We search for the biaxial strain in the (111) plane that sets the density of states near the Fermi level of V3Si (Pm-3n) to 1.32 states/eV per atom within 0.01 states/eV per atom. Each run uses PBE in FLEUR MaX-R8.1. Calculations are available only at -3, -2, -1 and 0 %.

We begin with 0 %, which gives 1.53 states/eV per atom. The opening run, at an extreme setting, returns too high a value. This leaves settings on one side only. With -2 %, the result is 1.38 states/eV per atom. We draw a straight line through the last two results. It reaches the target at about -2.8 %. At -3 %, the nearest option, we obtain 1.32 states/eV per atom. With this result inside the tolerance, the search stops.